At which pressure does the band gap of Si2GeO6 (C222) reach 4.566 eV, within 0.010 eV? We answer this with PBE calculations in GPAW 26.7.0. We can run the calculation only at 0, 3, 6 and 12 GPa.

We begin at 0 GPa and obtain 4.307 eV. An extreme setting starts the search, and its result falls short of the target. This leaves candidates on one side only. Among them, 6 GPa comes next and gives 4.572 eV. The value falls within the tolerance, which concludes the search.